## Matching a specified density among crystals that contain antimony

Using SIESTA 5.4.2 and LDA, the density is calculated for candidates from a set of 11 crystals that contain antimony, one at a time, until a value within 0.060 g/cm³ of 7.211 g/cm³ is found. The mean atomic mass of each candidate is already known and is listed below.

| candidate | structure | mean atomic mass (u) |
|---|---|---|
| Bi3Sb3Te6SeS2 | Cm | 126.73 |
| LiInBiSb7Te14 | Pm | 123.73 |
| GaInSbP | P3m1 | 84.32 |
| In4GeSb2Te | I-42m | 112.88 |
| AlGaIn2Sb2As2 | Cm | 89.96 |
| ZnInSbTe | R3m | 107.39 |
| BaSr3BiSb | Imm2 | 121.82 |
| AlIn2SbAs2 | I-4m2 | 88.04 |
| GaIn2BiSb2 | Imm2 | 125.31 |
| Ga2SbP | P-4m2 | 73.05 |
| CdSiSbAs | I2_12_12_1 | 84.29 |

Earlier results for crystals that contain antimony show that those with a higher mean atomic mass mostly have a higher density. This guides the choice of candidates.

Starting with AlGaIn2Sb2As2, the calculation yields a density of 5.338 g/cm³.

The value is too low. Bi3Sb3Te6SeS2, with its higher mean atomic mass of 126.73 u, is calculated next and yields 7.175 g/cm³.

The result agrees with the target of 7.211 g/cm³ within the tolerance. This crystal is therefore the one sought, found after two runs.